# Finding the strain along [001] under uniaxial stress that sets the transverse strain of SnPbO2 (P4mm)

For SnPbO2 (P4mm) we seek the strain along [001] under uniaxial stress that brings its transverse strain to -0.20 %, allowing a tolerance of 0.02 %. The calculations are run with PBE+D3(BJ) in VASP. The settings at which a run can be made are -2, -1, +1 and +2 %, and none besides.

The opening run is made at +1 %, and it returns -0.11 %. It is known that a crystal that is stretched in one direction usually shrinks across it. With the present result too high, that points us towards +2 %, and the calculation there gives -0.21 %.

We are within the tolerance, so the search is complete. By interpolation between the runs made, the value would equal -0.20 % at roughly +1.90 %.